We search for the biaxial strain in the (100) plane that brings the volume per atom of Ba3In2O6 (I4/mmm) to 17.57 Å³ within 0.02 Å³, using CHGNet 0.3.0+D3(BJ) in the chgnet package. We can run calculations only at -2.4, -1.6, -0.8 and 0 %.

We start at 0 % and obtain 17.66 Å³.

The current result is too high, and stretching a crystal usually gives it more volume. The search therefore tries −0.8 % next and obtains 17.57 Å³.

This is close enough to 17.57 Å³ to meet the tolerance, so no further runs follow.